**Selection of a crystal from crystals that contain nickel by its maximum zone-centre phonon frequency without LO shift**

Which of 10 crystals that contain nickel has a maximum zone-centre phonon frequency without LO shift of 369.9 cm⁻¹, within 8.0 cm⁻¹? This was determined by calculating the maximum zone-centre phonon frequency without LO shift of one candidate at a time in SevenNet 0.13.0 with SevenNet-0.

The following table lists the previously calculated mean nearest-neighbour distance of each candidate.

```
candidate           mean nearest-neighbour distance (Å)
NiHgPb4 (I422)                                    3.022
Zr3Ni2RuSi3 (P3m1)                                2.503
CoNi2PtSi4 (Pm)                                   2.320
TiFeCoNi (P4mm)                                   2.505
Fe2Ni2Pt3Rh (Cmmm)                                2.617
Co2NiPtSi4 (Pm)                                   2.305
Al4Ni3Ag (P4/mmm)                                 2.513
NiCu2Ag (P4mm)                                    2.536
NiAg2Sn (Pmmn)                                    2.752
Fe2NiCu2 (Immm)                                   2.457
```

Since earlier results for crystals that contain nickel show that a lower maximum zone-centre phonon frequency without LO shift is mostly found together with a larger mean nearest-neighbour distance, the candidates were chosen accordingly.

Fe2NiCu2 was calculated first and gives 222.1 cm⁻¹. This is too low, so a crystal with a smaller mean nearest-neighbour distance is taken next: Co2NiPtSi4, with a mean nearest-neighbour distance of 2.305 Å. It gives 377.2 cm⁻¹. This crystal meets the tolerance and is the one that was looked for.